Tuning the volume per atom of ZrNb3N4 (R-3m) by pressure

Exercise: at which pressure does the volume per atom of ZrNb3N4 (R-3m) reach 11.09 Å³, within 0.01 Å³? We answer this with PBE calculations in VASP 6.6.1. Consider only 0, 2, 4 and 6 GPa, since runs at any other setting are not possible here.

The run at 4 GPa returns 10.95 Å³. The value so far is too low. Since pressure lowers the volume per atom, the next setting is 2 GPa. It gives 11.02 Å³.

A linear estimate based on the last two runs gives about 0.0 GPa. At 0 GPa, the nearest available setting, the result is 11.10 Å³. The value is accepted. In total, three runs were made.